Finding the pressure that gives BN (wurtzite) a chosen volume per atom

The task is to find the pressure at which BN (wurtzite) has a volume per atom of 5.811 Å³, to within 0.007 Å³. The calculations use PBEsol in Quantum ESPRESSO 7.5. Only the following settings are available for runs: 0, 2.5, 5, 7.5 and 10 GPa.

The first run, at 2.5 GPa, gives 5.846 Å³. The value so far is too high. Since pressure lowers the volume per atom, the next setting should be 7.5 GPa. The run at 7.5 GPa gives 5.775 Å³. A straight line through the last two runs reaches the target at about 5.0 GPa. The nearest available setting is 5 GPa, which gives 5.811 Å³. Since this is within the tolerance, the search is finished after three runs.